For NiPdO2 (R-3m), the biaxial strain in the (0001) plane giving an in-plane stress of 1.6 GPa within 0.3 GPa is located with PBEsol calculations in the unnamed code. Calculations can be carried out only at -1, -0.5, +0.5 and +1 %.

A first run is made at +1 %, giving 3.0 GPa. It is known that more stretching needs more tensile stress. With the current value too high, +0.5 % was therefore chosen next, and 1.5 GPa was obtained. This result lies within the tolerance of the target value, so no further runs were made.